The aim is to find the strain along [001] under uniaxial stress at which CoPd (Cmmm) has a uniaxial stress of 1.382 GPa, to within 0.300 GPa. Runs are made with PBEsol in VASP. The available settings are -2, -1, +1 and +2 %. Runs at other values are not possible.

We start at +2 % and obtain 2.787 GPa.

Current value: too high. Because more stretching needs more tensile stress, the search moves toward -1 %. Result: -1.358 GPa.

A straight line through the last two runs reaches the target at about +1.0 %. The nearest available setting is +1 %, which gives 1.387 GPa.

That is close enough to the target 1.382 GPa, and the search ends after three runs.